Which of 11 crystals with the Heusler structure that contain tin has an elastic constant C11 of 153 GPa (tolerance 7 GPa)? Candidates are evaluated sequentially with SevenNet-0 in SevenNet. Earlier calculations give the mean nearest-neighbour distance of each candidate:

\begin{tabular}{lr}
\hline
candidate & mean nearest-neighbour distance (Å) \\
\hline
Co2CuSn & 2.575 \\
VMn2Sn & 2.611 \\
Li2CdSn & 2.921 \\
CuAg2Sn & 2.857 \\
CuAu2Sn & 2.878 \\
MnAu2Sn & 2.915 \\
VCr2Sn & 2.636 \\
Ni2AuSn & 2.687 \\
TiCo2Sn & 2.637 \\
VNi2Sn & 2.617 \\
VFe2Sn & 2.589 \\
\hline
\end{tabular}

Earlier results for crystals with the Heusler structure that contain tin show that a larger mean nearest-neighbour distance mostly accompanies a lower elastic constant C11. This trend guides the choice of candidates. Initial candidate: VMn2Sn, with 242 GPa. Since the result is too high, the next candidate has a larger mean nearest-neighbour distance. CuAg2Sn, with 2.857 Å, gives 63 GPa. The value falls short of the target. Ni2AuSn, whose mean nearest-neighbour distance is smaller at 2.687 Å, is calculated next. It gives 155 GPa. This crystal is therefore identified as the one sought, and no further candidates are examined.